Search of crystals that contain barium for a wanted volume per atom

Calculations with MACE-MPA-0 in MACE were used to find, among 15 crystals that contain barium, one whose volume per atom is 32.33 Å³, within 1.00 Å³. One candidate was calculated at a time.

The candidates are listed below together with their mean atomic mass, known from before.

| candidate | structure | mean atomic mass (u) |
|---|---|---|
| BaSrO2 | R-3m | 64.24 |
| BaLiPdH3 | P6_3/mmc | 42.29 |
| Ba2HfTaO6 | P4/mmm | 73.01 |
| Ba2SiGe | Amm2 | 93.84 |
| Ba2ZrPbO6 | P4/mmm | 66.91 |
| BaPtSi3 | I4mm | 83.33 |
| Ba2BiSb2 | Immm | 145.43 |
| BaPbO2 | R-3m | 94.13 |
| Ba2TiSnO6 | Pmm2 | 53.72 |
| Ba2Mg | I4/mcm | 99.66 |
| Ba2RuBO6 | Fm-3m | 48.25 |
| Ba2TiRuO6 | Fm-3m | 51.96 |
| BaTiSnPbO6 | Pm | 60.71 |
| BaLi2Si | Pmmn | 44.82 |
| Ba2Al3InO8 | P3 | 42.74 |

In the search, use was made of earlier results for crystals that contain barium, which show that a larger volume per atom is mostly found together with a higher mean atomic mass.

The first calculation was done for Ba2Al3InO8 and gave a volume per atom of 16.54 Å³. Too low a result was obtained, and the next candidate, BaPtSi3, was picked for its higher mean atomic mass of 83.33 u. Its result is 20.03 Å³. To bring the result up, Ba2Mg was taken next, as its mean atomic mass of 99.66 u is higher. It gave 50.42 Å³. A linear estimate from the last two results places the target at a mean atomic mass of about 89.94 u. The nearest remaining candidate is Ba2SiGe, at 93.84 u, which gave 32.59 Å³. The tolerance is met, so this is the crystal that was being looked for.